**Screening crystals that contain sulfur for a target maximum zone-centre phonon frequency without LO shift**

Calculations with MACE 0.3.16 at the MACE-MPA-0 level were carried out candidate by candidate to find which of 10 crystals that contain sulfur has a maximum zone-centre phonon frequency without LO shift of 235.77 cm⁻¹ within 20.00 cm⁻¹.

Table entries below give the mean nearest-neighbour distance of each candidate as known from earlier calculations.

```
candidate   structure  mean nearest-neighbour distance (Å)
Sc2CuAgS4         I-4                               2.4096
Li4InAg3S4      P-43m                               2.6343
CsS2O6          Fd-3m                               1.9008
Hf5Se3S            Cm                               2.7172
Ca2MgS3          Immm                               2.7244
Hg3SeS2            Cm                               2.6187
MnSnS3             R3                               2.5300
GeSnTeS        P4/mmm                               2.9523
Zn5SeS4            Cm                               2.3700
Na2SO            P31m                               2.0495
```

Since earlier results for crystals that contain sulfur show that a larger mean nearest-neighbour distance mostly goes with a lower maximum zone-centre phonon frequency without LO shift, the candidates are chosen with this in mind.

A first calculation for CsS2O6 gives 702.14 cm⁻¹. With the result above the target, we turned to Hf5Se3S, whose mean nearest-neighbour distance of 2.7172 Å is larger, and found 248.07 cm⁻¹. This crystal is therefore the one that was looked for, and the search ends after two runs.